Question: at which biaxial strain in the (0001) plane does the strain normal to the plane of HfMoN2 (P-3m1) reach 1.370 %, within 0.200 %? The answer is obtained from PBE calculations in Quantum ESPRESSO. Calculations are available only at -3, -1.5, +1.5 and +3 %.

Starting at +3 %, the value obtained is −1.634 %. It is known that a crystal that is stretched in a plane usually gets thinner across it. As the value so far is too low, the search continued with +1.5 %. The result was −0.795 %.

A straight line through the last two results puts the target near −2.4 %. At −3 %, the nearest setting available, the value is 1.500 %. This is within the tolerance of the target, and the search ends.